**Looking among crystals of space group I-4 for one with a given volume per atom**

Which of these 13 crystals of space group I-4 has a volume per atom of 12.71 Å³, give or take 0.80 Å³? One candidate at a time, PBEsol calculations in VASP answer that.

Already known for every crystal is the mean atomic mass, given in the table below.

| candidate | mean atomic mass (u) |
|---|---|
| Cu2GePbS4 | 66.9 |
| Na2BeSnS4 | 37.7 |
| InCu2BS4 | 47.6 |
| MgSi2GeAs4 | 56.6 |
| MgCdGe2P4 | 50.7 |
| HfGe5Pb4 | 137.0 |
| Zr2HfNbO8 | 48.5 |
| MgCdPb2Sb4 | 129.8 |
| Mg2SiSnSb4 | 85.3 |
| Sc2CuAgS4 | 48.7 |
| BaSrCaReS6 | 64.4 |
| Sc2AlGaN4 | 30.3 |
| Ga5Sb4N | 85.0 |

The choice is guided by a trend seen in earlier results for crystals of space group I-4: a higher mean atomic mass mostly goes with a larger volume per atom.

A first run on MgSi2GeAs4 yields 23.08 Å³. Since the result is above the target, I picked Sc2AlGaN4, with a lower mean atomic mass of 30.3 u, and got 12.51 Å³. Close enough: this is the crystal that was wanted.